For Al2NiRh (P4/mmm), the pressure is sought at which its maximum zone-centre phonon frequency without LO shift comes to 381.4 cm⁻¹, within 1.0 cm⁻¹, by means of MACE-MPA-0 calculations performed with MACE 0.3.16. Calculations are available only at 0, 1.5, 3, 4.5 and 6 GPa, so the answer can be given only in terms of these settings.

At 0 GPa, the initial run produces 366.6 cm⁻¹.

The opening run used a setting at the limit of the range, and its value turned out to be too low. This left only one side of the range open, so the search moved on to 1.5 GPa, where the value was 374.0 cm⁻¹.

The last two runs, joined by a straight line, suggest that the target lies at about 3.0 GPa. The next run therefore uses 3 GPa, the nearest setting available, and gives 381.2 cm⁻¹.

No further calculation is required, as this result already lies within the tolerance.

The complete sequence of runs set out above is given in the table below, from the first calculation to the last.

| pressure (GPa) | max. phonon at Γ, no LO shift (cm⁻¹) |
|---|---|
| 0 | 366.6 |
| 1.5 | 374.0 |
| 3 | 381.2 |